**Matching a target effective electron mass within a set of crystals that contain caesium**

In this protocol the effective electron mass of 11 crystals that contain caesium is calculated one crystal after the other with r2SCAN in the unnamed plane-wave code until one of them reaches 0.211 mₑ within 0.010 mₑ. The starting point is the minimum direct gap of the candidates, taken from earlier calculations and given in the following table.

<table>
<tr><th>candidate</th><th>structure</th><th>minimum direct gap (eV)</th></tr>
<tr><td>Cs2RbSn3I9</td><td>P-3m1</td><td>0.45</td></tr>
<tr><td>Cs3AlF6</td><td>Fm-3m</td><td>7.39</td></tr>
<tr><td>CsMgBr3</td><td>P6_3/mmc</td><td>4.94</td></tr>
<tr><td>Cs2InAgF6</td><td>Fm-3m</td><td>2.76</td></tr>
<tr><td>CsNa3S2</td><td>C2/m</td><td>2.43</td></tr>
<tr><td>Cs2InAgBr6</td><td>Fm-3m</td><td>0.76</td></tr>
<tr><td>Cs2PtH3F3</td><td>Fmm2</td><td>3.32</td></tr>
<tr><td>CsZnF3</td><td>cubic perovskite</td><td>5.32</td></tr>
<tr><td>Cs2SnI5Br</td><td>I4mm</td><td>0.56</td></tr>
<tr><td>CsPbBr3</td><td>cubic perovskite</td><td>2.05</td></tr>
<tr><td>CsKNb2O6</td><td>P4/mmm</td><td>1.86</td></tr>
</table>

Earlier results for crystals that contain caesium show that those with a larger minimum direct gap mostly also have a larger effective electron mass, and this guides the choice of the next candidate.

The calculation for CsZnF3, the first candidate, yields 0.418 mₑ.

Since the result lies above the target, we turn to a crystal with a smaller minimum direct gap, namely CsMgBr3 at 4.94 eV. It gives 0.320 mₑ.

Because the last result is too high, we move to Cs2PtH3F3, whose minimum direct gap of 3.32 eV is smaller. The calculation yields 1.606 mₑ.

Contrary to the guiding rule, Cs2PtH3F3 moved the result away from the target, indicating that more than the minimum direct gap is involved. We continue with the remaining candidates. To bring the value down toward the target, a crystal with a smaller minimum direct gap is chosen next: Cs2RbSn3I9, at 0.45 eV, which gives 0.087 mₑ.

By a straight line through the last two results, the target lies near a minimum direct gap of 0.68 eV. Cs2InAgBr6 comes closest among the rest (0.76 eV) and gives 0.207 mₑ.

This lies within the tolerance around the target of 0.211 mₑ, so this crystal is the one sought, found after five runs.